Out of 16 films with (11-20) faces, we want the one with a surface energy of 0.66 J/m², within 0.10 J/m². Calculations use PET-OMAD-S in UPET 0.3.1 and treat one candidate at a time.

Before starting, it helps to collect what earlier calculations tell us about the mean nearest-neighbour distance of each candidate:

```
candidate           crystal structure    film  mean nearest-neighbour distance (Å)
TaNbC2(11-20)                    R-3m   4.7 Å                                2.159
Mg2CdHgTe4(11-20)                P3m1   9.2 Å                                2.750
BiP(11-20)                        R3m   8.1 Å                                2.690
WN(11-20)                     WC type  14.2 Å                                2.141
AlIn2AsP2(11-20)                 P3m1   6.2 Å                                2.454
Al4GaAs4P(11-20)                  R3m   8.0 Å                                2.409
LuYBiAs(11-20)                    R3m   4.2 Å                                2.773
Al2Ga2Sb3As(11-20)                R3m  10.8 Å                                2.567
Ga3AlAs4(11-20)                  P3m1   8.0 Å                                2.428
Ba2SO(11-20)                     P3m1   9.2 Å                                2.581
Si3Ge4C(11-20)                   P3m1   7.6 Å                                2.210
HfTiN2(11-20)                   P-6m2   6.1 Å                                2.028
AlAg(11-20)                      R-3m   7.3 Å                                2.708
TiS(11-20)                    WC type   6.4 Å                                2.393
IrMo(11-20)                   WC type   4.1 Å                                2.534
Mg4TeSe3(11-20)                   R3m  10.8 Å                                2.555
```

Earlier results for films with (11-20) faces show that those with a larger mean nearest-neighbour distance mostly have a lower surface energy. We use this to decide which candidate to try next.

Our first candidate, Ba2SO(11-20), gives 0.19 J/m². The result is below target, so AlIn2AsP2(11-20), with a smaller mean nearest-neighbour distance of 2.454 Å, is next. It gives 0.70 J/m². The search ends here, since this is the crystal we wanted.